Among 10 crystals of space group P3m1, an elastic constant C12 of 65 GPa (tolerance 4 GPa) is sought. Each candidate is calculated in turn with PBE using GPAW 26.7.0.

Earlier calculations give the mean nearest-neighbour distance of each candidate:

| candidate | mean nearest-neighbour distance (Å) |
|---|---|
| GeSn2Te2Se | 2.942 |
| Si3PbC4 | 1.925 |
| AlBN2 | 1.649 |
| WSiC2 | 1.947 |
| Al3P2N | 2.147 |
| LaYS3 | 2.793 |
| Si3Ge | 2.388 |
| ZnBeCdTe3 | 2.593 |
| SiC2 | 1.728 |
| YScInN3 | 2.326 |

Trend from earlier results, limited to crystals of space group P3m1: larger mean nearest-neighbour distance, mostly lower elastic constant C12. Candidates are picked accordingly. The search starts with Si3PbC4, which gives 86 GPa. The result exceeds the target. Next is a crystal with a larger mean nearest-neighbour distance, Al3P2N (2.147 Å), which gives 66 GPa. This crystal meets the criterion, so no further candidates are checked.